# The share of Nb replaced by W at which Nb (bcc) reaches the wanted bulk modulus

I looked for the share of Nb replaced by W at which Nb (bcc) has a bulk modulus of 202.27 GPa, within 6.00 GPa. The runs used PET-MAD-S 1.6 in UPET 0.3.1. We can only run it at 0, 25, 50, 75 and 100 %.

I began with a run at 25 %. It came out at 139.56 GPa.

That is too low. One run doesn't tell which way to go, so I ran a second one at 50 %. It gave 162.67 GPa.

From the last two runs, a linear estimate gives roughly 93 %. So I ran 100 %, the nearest setting. That gave 233.72 GPa.

Drawing a straight line through the last two points gives about 78 %. The closest I could run was 75 %, which gave 202.11 GPa.

This lies within the tolerance of the target. The search took four runs.